**Determination of the pressure that gives FeSi (P2_13) a specified maximum zone-centre phonon frequency without LO shift**

At which pressure does the maximum zone-centre phonon frequency without LO shift of FeSi (P2_13) come to 466.1 cm⁻¹, within 2.0 cm⁻¹? Calculations with PET-OMat-S, performed in UPET, are used to answer this. Calculations are available only at the following settings: 0, 4, 8 and 12 GPa.

The starting point is 12 GPa. The result there is 503.1 cm⁻¹. The first run used the setting at one end of the available range, and its result was too high. Only settings on one side therefore remain, and the next run uses 8 GPa. It gives 491.7 cm⁻¹. From a straight line through the previous two points, the target should be reached at roughly −1.0 GPa. The next run, at 0 GPa, gives 467.1 cm⁻¹. The result agrees with the target of 466.1 cm⁻¹ within the tolerance, so no further runs are needed.

The table below lists each run described above, in the order performed.

| pressure (GPa) | max. phonon at Γ, no LO shift (cm⁻¹) |
|---|---|
| 12 | 503.1 |
| 8 | 491.7 |
| 0 | 467.1 |